Calculations with PBE, performed in GPAW, are used to determine the biaxial strain in the (0001) plane at which the density of CoNiCu2 (P3m1) equals 8.987 g/cm³ to within 0.020 g/cm³. Calculations are available only at the following settings: -3, -2, -1 and 0 %.

The search begins at 0 %, where the result is 8.858 g/cm³.
The result up to this point is too low. Given that stretching a crystal usually lowers its density, the setting −1 % is examined next. It gives 8.980 g/cm³.
The result lies within the tolerance, so the search is concluded.